**Selecting one of the crystals that contain oxygen by its density**

The search covers 10 crystals that contain oxygen. The goal is a density of 6.41 g/cm³, within 0.10 g/cm³. Each candidate is calculated in turn with PBEsol in CP2K.

For all candidates the mean atomic mass is known in advance.

| candidate | structure | mean atomic mass (u) |
|---|---|---|
| KYSO | P2/m | 44.02 |
| Li2SiO3 | Cmc2_1 | 14.99 |
| BaZr2PbO6 | I-42m | 62.30 |
| LaYNb2O8 | C2 | 45.13 |
| SiGe2SnO8 | P-1 | 35.00 |
| Zn4SiSnO8 | F-43m | 38.31 |
| TiPbSO2 | P4/mmm | 63.83 |
| Sr2H3NO6 | P-62m | 24.02 |
| VPbNO2 | P4/mmm | 60.83 |
| La3YO6 | Pm | 60.16 |

Among crystals that contain oxygen, those with a higher mean atomic mass mostly have a higher density. Earlier results show this. The search uses it.

The first candidate is BaZr2PbO6. Its density comes out at 7.08 g/cm³.

This is above the target. A candidate with a lower mean atomic mass is needed, and La3YO6 (60.16 u) is chosen. It gives 6.42 g/cm³.

This crystal matches the target. The search ends after two runs.